We searched 10 crystals of two elements for one with a Debye temperature of 305.9 K (within 10.0 K). Candidates were calculated one after another with vdW-DF-C09 in SIESTA. Values of volume per atom for all candidates were available from earlier calculations:

| candidate | structure | volume per atom (Å³) |
|---|---|---|
| LaCu | CsCl type | 22.39 |
| ZnO | rock salt | 9.62 |
| MgAg | CsCl type | 17.77 |
| AlP | wurtzite | 20.88 |
| LaAu | CsCl type | 24.98 |
| RuW | WC type | 14.65 |
| CuO | rock salt | 9.17 |
| LaAg | CsCl type | 25.72 |
| LaZn | CsCl type | 24.88 |
| Ni3Si | Cu3Au type | 10.44 |

For crystals of two elements, earlier results indicated that the Debye temperature is mostly lower where the volume per atom is larger. The choice was guided by this.

The first candidate was LaAu, and its Debye temperature came out as 144.4 K. This was too low, so a crystal with a smaller volume per atom came next: MgAg, whose volume per atom is 17.77 Å³. It gave 312.3 K. So this was the crystal in question, found after two runs.